We sought, among 10 crystals of space group P3m1, one with a maximum zone-centre phonon frequency without LO shift of 272.42 cm⁻¹, within 20.00 cm⁻¹. The maximum zone-centre phonon frequency without LO shift was calculated for one candidate at a time, using PBEsol in the unnamed code. The table below lists the known mean atomic mass of each candidate.

| candidate | mean atomic mass (u) |
|---|---|
| AlGa2InP4 | 51 |
| AgRh2Ru | 104 |
| YAlAsN | 51 |
| TiWN | 82 |
| NaSbTe2 | 100 |
| GaAuPdSb | 124 |
| AlGa3PN3 | 39 |
| TaWSiC | 101 |
| TiTaCN | 64 |
| AlInSbN | 69 |

The choice of the next candidate was based on earlier results for crystals of space group P3m1, in which a higher mean atomic mass mostly accompanies a lower maximum zone-centre phonon frequency without LO shift. We began with GaAuPdSb, whose maximum zone-centre phonon frequency without LO shift comes out as 188.81 cm⁻¹. Being too low, the value calls for a lower mean atomic mass. For AgRh2Ru, with 104 u, the result is 259.60 cm⁻¹. No other candidates were needed, because this crystal meets the target of 272.42 cm⁻¹ within the tolerance.